**Searching crystals that contain potassium for a target minimum direct gap**

Using G0W0@PBEsol in VASP 6.6.1, we work through 8 crystals that contain potassium, one at a time, in search of a minimum direct gap of 0.706 eV within 0.100 eV. The crystal structures come from an earlier relaxation with r2SCAN.

Each candidate comes with a known mean atomic mass, collected in the table below.

\begin{tabular}{lrr}
\hline
candidate & structure & mean atomic mass (u) \\
\hline
K2PtBr6 & Fm-3m & 83.6 \\
K2TaNbO6 & Fm-3m & 44.8 \\
KTaO3 & cubic perovskite & 53.6 \\
KNO3 & R3m & 20.2 \\
K3Sb & P6\_3/mmc & 59.8 \\
K3Sb & Fm-3m & 59.8 \\
KNbO3 & Amm2 & 36.0 \\
K3Bi & Fm-3m & 81.6 \\
\hline
\end{tabular}

For crystals that contain potassium, earlier results link a higher mean atomic mass to a mostly smaller minimum direct gap, and the search relies on this link.

Our first calculation, for K2TaNbO6, gives a minimum direct gap of 3.015 eV. The value exceeds the target, so we move to K3Sb (P6_3/mmc), whose mean atomic mass of 59.8 u is higher. It gives 0.750 eV. With this value within the tolerance, the search has found its crystal after two runs.